Calculations with PBEsol in the unnamed plane-wave code are carried out at several values of the strain along [001] under uniaxial stress until the maximum zone-centre phonon frequency without LO shift of Zr2HfTiO8 (C222) lies within 0.60 cm⁻¹ of 811.29 cm⁻¹. The settings open to calculation are restricted to -1.6, -0.8, 0, +0.8 and +1.6 %.

A first run at +1.6 % gives 802.71 cm⁻¹. The search began at the end of the range. That first value was too low. So the remaining settings all lie on one side. Next comes +0.8 %, which gives 805.78 cm⁻¹. A straight line through the last two runs reaches the target at about -0.64 %. The nearest available setting, -0.8 %, gives 811.44 cm⁻¹. The result meets the target within the tolerance, and the search stops here, after three runs.

All runs are summarised in the table below, in chronological order.

```
strain (%)	max. phonon at Γ, no LO shift (cm⁻¹)
1.6	802.71
0.8	805.78
-0.8	811.44
```